We searched 15 crystals of three elements for one with a volume per atom of 16.33 Å³, within 0.60 Å³, calculating the volume per atom of each candidate in turn with PBEsol in VASP. The table below gives the mean atomic mass of every candidate, which was known beforehand.

| candidate | mean atomic mass (u) |
|---|---|
| Al2CoCu (P3m1) | 44.1 |
| CaHgF4 (Cmmm) | 52.8 |
| MgZn5O6 (P3m1) | 37.3 |
| LiTiS2 (R-3m) | 29.7 |
| Sr3PbTe4 (Pm-3m) | 122.6 |
| RbInH4 (I-4m2) | 34.1 |
| MgV2O6 (Amm2) | 24.7 |
| ZrSb2O (Cmmm) | 87.7 |
| TiAl2Ru (F-43m) | 50.7 |
| MgHgTe2 (Imma) | 120.0 |
| CuAgO4 (Amm2) | 39.2 |
| CuAu2Bi (Heusler) | 166.6 |
| MoBi2O6 (Cmce) | 67.8 |
| AlPbP (P3m1) | 88.4 |
| Sc5GaAs6 (P4/mmm) | 62.0 |

Previous results for crystals of three elements pointed to a larger volume per atom in those with a higher mean atomic mass, and this served as the guide for the search.

First, Sc5GaAs6 was calculated, giving a volume per atom of 19.91 Å³. Because the last result was too high, CuAgO4, with a lower mean atomic mass of 39.2 u, was calculated next and gave 10.42 Å³. The last two results, joined by a straight line, suggested a mean atomic mass of about 53.4 u. The next run was therefore for CaHgF4, at 52.8 u, and gave 16.28 Å³. This was the crystal in question, found after three runs.